### The minimum direct gap across crystals of two elements and the search for a target value

Goal: a minimum direct gap of 3.2 eV, within 0.2 eV, among 11 crystals of two elements. Method: DD-r2SCANH in VASP, applied to one candidate after another. The atomic positions and cells had already been relaxed with r2SCAN+D3(BJ). The mean atomic mass is available for all candidates:

```
candidate  structure  mean atomic mass (u)
InTe             R3m                   121
HgSe          P3_221                   140
H4C5          P2_1/c                     7
C5F4          P2_1/c                    15
BS              R-3m                    21
InS              R3m                    73
BTe             R-3m                    69
GeO2       CdI2 type                    35
PtO2       CdI2 type                    76
PdO2       CdI2 type                    46
BSe             R-3m                    45
```

For crystals of two elements, mean atomic mass and minimum direct gap tend to move in opposite directions. A higher mean atomic mass mostly means a smaller minimum direct gap. This trend steers the search.

1. We start with BSe. The result is 4.1 eV.
2. The result is too high. BTe has a higher mean atomic mass, namely 69 u. It comes out at 3.3 eV.

This crystal is the one sought. The search took two runs.